# Finding the pressure that gives Al4In3As4P3 (R3m) a target volume per atom

We search for the pressure at which the volume per atom of Al4In3As4P3 (R3m) reaches 22.62 Å³ within 0.07 Å³, computing each run with PBEsol in VASP. The setup permits runs at 0, 1.5, 3 and 4.5 GPa. No intermediate or further settings enter the calculation.

Starting at 1.5 GPa, we find 23.47 Å³. The current value is too high. Since pressure lowers the volume per atom, the search moves to 3 GPa, which gives 23.04 Å³. From a linear estimate through the last two points, the target lies at about 4.5 GPa. At the nearest setting, 4.5 GPa, we find 22.63 Å³. The value falls within the tolerance. We stop the search.

All runs from this protocol appear below, in the order we carry them out.

| pressure (GPa) | volume per atom (Å³) |
|---|---|
| 1.5 | 23.47 |
| 3 | 23.04 |
| 4.5 | 22.63 |